This section looks for one among 13 tungsten vacancies in crystals that contain tellurium with a defect formation energy of 2.2 eV, within 0.1 eV. Candidates are calculated one at a time with rev-vdW-DF2 in VASP. Earlier calculations give the outward shift of the neighbours for every candidate. They are listed below.

| candidate | crystal structure | defect | mean outward shift of neighbours (Å) |
|---|---|---|---|
| WTe2 | P6_3/mmc | W vacancy, cell of 23 atoms | −0.08 |
| TaWTe4 | P-6m2 | W vacancy, cell of 23 atoms | −0.06 |
| WMoTe2S2 | P-6m2 | W vacancy, cell of 23 atoms | 0.07 |
| W2TeS3 | P3m1 | W vacancy (next to 6 S), cell of 23 atoms | 0.04 |
| W2Te3Se | P3m1 | W vacancy (next to 3 Se and 3 Te), cell of 23 atoms | 0.00 |
| W2TeSe3 | P3m1 | W vacancy (site 3 of 4), cell of 35 atoms | −0.05 |
| WMoTeS3 | P3m1 | W vacancy, cell of 23 atoms | −0.02 |
| WTeSe | Pm | W vacancy (next to 5 Se and 1 Te), cell of 23 atoms | 0.02 |
| W4TeSe7 | P3m1 | W vacancy (site 1 of 4), cell of 35 atoms | −0.07 |
| NbWTe3S | P3m1 | W vacancy, cell of 23 atoms | 0.01 |
| W2Mo2Te7S | Pm | W vacancy (10-fold site), cell of 23 atoms | −0.42 |
| NbWTeSe3 | P3m1 | W vacancy, cell of 23 atoms | 0.01 |
| W2Mo2Te7Se | P3m1 | W vacancy (next to 3 Se and 3 Te), cell of 35 atoms | 0.00 |

The choice is guided by earlier results. For tungsten vacancies in crystals that contain tellurium, those with a larger outward shift of the neighbours mostly show a higher defect formation energy.

The search starts with the W vacancy in W2TeSe3. It gives 3.2 eV.

Since this is too high, the W vacancy in WTe2 is chosen next. Its outward shift of the neighbours, −0.08 Å, is smaller. It gives 2.2 eV.

That matches the target. No further crystal needs to be checked.